Identification of a crystal with a target effective electron mass among crystals of space group P3m1

Calculations with r2SCAN in VASP are used to search 12 crystals of space group P3m1 for one with an effective electron mass of 0.27 mₑ, within 0.02 mₑ. Only one candidate is calculated at a time. The geometries were taken from an earlier relaxation carried out with PBEsol. For each candidate, the band gap has been calculated previously. These values are collected in the table.

\begin{tabular}{lr}
\hline
candidate & band gap (eV) \\
\hline
Y2AsN & 1.553 \\
Cd2PbSeS2 & 1.449 \\
YAlGa2N4 & 2.377 \\
TiSi3C4 & 1.329 \\
InBN2 & 1.116 \\
Cd2HgSeS2 & 0.433 \\
ZrHfTiPb3O9 & 3.179 \\
ZrSi3C4 & 0.768 \\
La2AsN & 1.137 \\
ScAlInN3 & 1.701 \\
Al3P2N & 0.501 \\
HfSi3C4 & 1.216 \\
\hline
\end{tabular}

Earlier results for crystals of space group P3m1 show a tendency for a larger band gap to go with a larger effective electron mass, and this tendency guides the search. TiSi3C4 is calculated first. The result is 0.52 mₑ. Since the result exceeds the target, the next candidate should have a smaller band gap. Al3P2N is chosen (0.501 eV), and 0.21 mₑ is obtained. A straight-line estimate gives a band gap of approximately 0.661 eV for the target. Of the candidates left, ZrSi3C4 lies nearest, at 0.768 eV, and a value of 0.28 mₑ is found. This crystal meets the target within the tolerance, and no further candidates are examined after three runs.